To find a crystal among 9 crystals that contain sodium whose lattice thermal conductivity at 300 K equals 24.56 W/(m K) within 0.80 W/(m K), we calculated the lattice thermal conductivity at 300 K candidate by candidate using PET-MAD-S 1.6+D3(BJ) in UPET. For all candidates, the mean atomic mass is available in advance and is summarized below.

\begin{tabular}{lrr}
\hline
candidate & structure & mean atomic mass (u) \\
\hline
Na4SeS & Pmmn & 33.83 \\
Na8SeS3 & Pm-3m & 29.92 \\
NaCoO2 & R-3m & 28.48 \\
NaLi2Sb & Heusler & 39.66 \\
NaZnAs & P4/nmm & 54.43 \\
Na2Se & antifluorite & 41.65 \\
Na8Se3S & Pm-3m & 37.74 \\
NaF & rock salt & 20.99 \\
Na2S & antifluorite & 26.01 \\
\hline
\end{tabular}

Earlier results for crystals that contain sodium show that those with a higher mean atomic mass mostly have a lower lattice thermal conductivity at 300 K, and this trend guided the choice among the candidates. The initial calculation, for Na2S, gives 9.22 W/(m K). As the value lies below the target, the search continued with NaF, which has a lower mean atomic mass of 20.99 u and gives 24.22 W/(m K). Its value matches the target of 24.56 W/(m K) within the tolerance, so this is the crystal that was sought.